**A crystal with a set minimum direct gap, chosen from crystals that contain oxygen**

One candidate at a time, G0W0@PBE calculations in ABINIT 10.8.3 give the minimum direct gap of 9 crystals that contain oxygen, with the aim of reaching 2.0 eV within 0.2 eV. Structural relaxation had been done earlier, with PBEsol.

The candidates are listed below together with their known mean atomic masses.

```
candidate,structure,mean atomic mass (u)
ScNbO4,P-4m2,33.6
Mg2ZnO3,P-3m1,27.0
KClO3,R3m,24.5
CsAuO,Cmcm,115.3
Li2O,antifluorite,10.0
CaTiO3,cubic perovskite,27.2
MgZnO2,P3m1,30.4
HfSnO4,P4/mmm,60.2
SnSiO4,F-43m,35.1
```

Since earlier results for crystals that contain oxygen show that those with a higher mean atomic mass mostly have a smaller minimum direct gap, the mean atomic mass of each candidate offered a guide to where its minimum direct gap would lie. The first candidate is MgZnO2, and its minimum direct gap comes out as 3.4 eV. The result is too high. Turning to a higher mean atomic mass, the next candidate is SnSiO4 (35.1 u), which gives 5.9 eV. Contrary to the rule of thumb, SnSiO4 lies further from the target, which shows that the mean atomic mass alone does not decide the result. The search goes on. With the value too high, a candidate with a higher mean atomic mass follows. HfSnO4, whose mean atomic mass is 60.2 u, gives 2.0 eV. This crystal is the one that was looked for, and the search ends after three runs.